## Identification among crystals of space group Cmmm that contain ruthenium of a crystal with a given density

From a set of 12 crystals of space group Cmmm that contain ruthenium, a crystal with a density of 11.30 g/cm³ (tolerance 0.20 g/cm³) is sought. The calculations are carried out with r2SCAN in VASP 6.6.1, for one candidate at a time.

Each candidate is listed below with its previously known mean atomic mass.

| candidate | mean atomic mass (u) |
|---|---|
| Ir2RuWO8 | 66.45 |
| Al3Pt2Ru | 95.36 |
| CoNi2RuSi8 | 41.84 |
| Ba4TiRuO8 | 59.02 |
| RuWO4 | 58.15 |
| Sr4TiRuO8 | 44.81 |
| Ca4TiRuO8 | 31.23 |
| Co2NiRuSi8 | 41.86 |
| ZrRu3N4 | 56.31 |
| NbRu | 96.99 |
| IrRuO4 | 59.55 |
| TiRuPb4O8 | 78.98 |

In earlier results for crystals of space group Cmmm that contain ruthenium, those with a higher mean atomic mass have, for the most part, a higher density. The selection of candidates takes this into account. The initial calculation, for Co2NiRuSi8, returns 5.28 g/cm³. Too low. The search turns to Al3Pt2Ru, whose mean atomic mass of 95.36 u is higher, and finds 11.44 g/cm³. This is close enough to the target of 11.30 g/cm³, and the search concludes with this crystal after two runs.